The aim is to find the biaxial strain in the (010) plane at which the volume per atom of V2ZnO6 (C2) reaches 14.54 Å³, within 0.03 Å³, using PBE calculations in VASP. We can run the calculations at -1.5, -0.75, 0, +0.75 and +1.5 %, and at no other settings.

A first run at 0 % comes out at 14.34 Å³. Our value at this stage is too low, and stretching a crystal usually gives it more volume. The next setting is therefore +1.5 %, with a result of 14.68 Å³.

Next, +0.75 % is chosen as the setting nearest to +0.88 %, where a straight line through the last two runs meets the target. It gives 14.52 Å³. Being within the tolerance, this result concludes the search.